### Search among crystals of space group Fm-3m for a given Debye temperature

Using SevenNet-l3i5 in SevenNet, candidates from 12 crystals of space group Fm-3m are calculated one after another to find a Debye temperature of 266 K, within 20 K.

The table below lists the mean nearest-neighbour distance for each candidate, taken from earlier calculations.

\begin{tabular}{lr}
\hline
candidate & mean nearest-neighbour distance (Å) \\
\hline
Ba2TiPbO6 & 2.20 \\
Ca3Ga & 3.39 \\
AlMo3 & 2.72 \\
RbKCd2F6 & 2.43 \\
Cs2TaCl6 & 2.73 \\
Ba2HfPbO6 & 2.28 \\
Ba2HfTiO6 & 2.20 \\
SrCaSn2O6 & 2.21 \\
Ba2ZrPbO6 & 2.30 \\
HfTiPb2O6 & 2.17 \\
Sr2TiGeO6 & 2.09 \\
Ba2NbRuO6 & 2.21 \\
\hline
\end{tabular}

Earlier results for crystals of space group Fm-3m show that those with a larger mean nearest-neighbour distance mostly have a lower Debye temperature, and this guides the choice.

The first candidate is RbKCd2F6, with a Debye temperature of 296 K.

With the result too high, AlMo3 is chosen for its larger mean nearest-neighbour distance of 2.72 Å. It yields 275 K.

With this result, the crystal sought has been found.